The question here is at which strain along [001] under uniaxial stress the minimum direct gap of BeBr2 (Ibam) comes to 5.242 eV, to within 0.008 eV. Calculations with PBEsol+D3(BJ) in GPAW 26.7.0 are used to find it. Before these calculations, the structures were relaxed with a different method, PBE+D3(BJ). For this question, results are available only for -3, -1.5, 0, +1.5 and +3 %.

The first run, at +1.5 %, gives 5.292 eV. Since the result is too high and one run does not show which way to move, a second run follows at +3 %. It yields 5.241 eV. This is within the tolerance, so the search ends here. Between the runs, a value of exactly 5.242 eV would be expected at roughly +2.97 %.